This section determines the biaxial strain in its plane that brings the mean nearest-neighbour distance of RhO2 (single layer) to 2.0282 Å within 0.0020 Å. The calculations use PBE in CP2K. We can run the calculation only at -2, -1, 0, +1 and +2 %.

We begin at 0 % and obtain 2.0138 Å.

So far the value is too low. Given that stretching a crystal usually moves its atoms apart, the search turns to +2 %, where the calculation yields 2.0294 Å.

This lies within the tolerance, and the search ends after two runs.